## Among crystals of space group P3m1 that contain selenium: a crystal with a target lattice parameter a

The search is among 10 crystals of space group P3m1 that contain selenium. The target is a lattice parameter a of 4.279 Å, within 0.030 Å. Calculations are made singly, with RPBE in GPAW. The candidates are listed below, with their known mean atomic mass.

\begin{tabular}{lr}
\hline
candidate & mean atomic mass (u) \\
\hline
Zn3TeSeS & 72.5 \\
Zn2TeSe & 84.3 \\
ZnCdSeS & 72.2 \\
ZnCd2SeS2 & 72.2 \\
MgSnTeSe & 87.4 \\
Hg2TeSe & 151.9 \\
Hg3TeSeS & 140.1 \\
MgPbTeSe & 109.5 \\
Cd2TeSe & 107.8 \\
Pb2TeSe & 155.2 \\
\hline
\end{tabular}

Earlier results are available for crystals of space group P3m1 that contain selenium. They show that those with a higher mean atomic mass mostly have a larger lattice parameter a, and the candidates are chosen accordingly.

A first calculation is made for Hg3TeSeS. It gives 4.526 Å.

The value is too high. The next candidate, MgPbTeSe, has a lower mean atomic mass (109.5 u). For it, 4.756 Å is obtained.

Against the rule of thumb, MgPbTeSe led away from the target. Clearly, the mean atomic mass does not decide everything. Further candidates are tried. Since the value is too high, ZnCd2SeS2 follows, with its lower mean atomic mass of 72.2 u. The result is 4.192 Å.

From a straight line through the last two results, about 78.0 u is expected for the mean atomic mass. Zn3TeSeS is nearest among those left, with 72.5 u. It gives 4.145 Å.

The rule of thumb fails for Zn3TeSeS. Its result lies further from the target. The mean atomic mass alone is not enough. The search proceeds. To bring the value up, a crystal with a higher mean atomic mass is chosen: Zn2TeSe, at 84.3 u. It gives 4.264 Å.

This crystal is accordingly the one looked for, and no further crystals are examined.